For SrHfAl2O6 (R32), the pressure giving a lattice parameter a of 5.1975 Å, within 0.0050 Å, is located through PBEsol calculations in Quantum ESPRESSO 7.5. Runs are possible only at 0, 4, 8 and 16 GPa.

Run 1 is at 0 GPa: 5.2568 Å.

The value is too high. Since pressure usually shortens the lattice parameters, the next run uses 4 GPa, which gives 5.2261 Å.

A straight line through the last two runs reaches the target near 7.7 GPa. The nearest available setting, 8 GPa, gives 5.1980 Å.

The result lies within the tolerance, and no further runs are needed.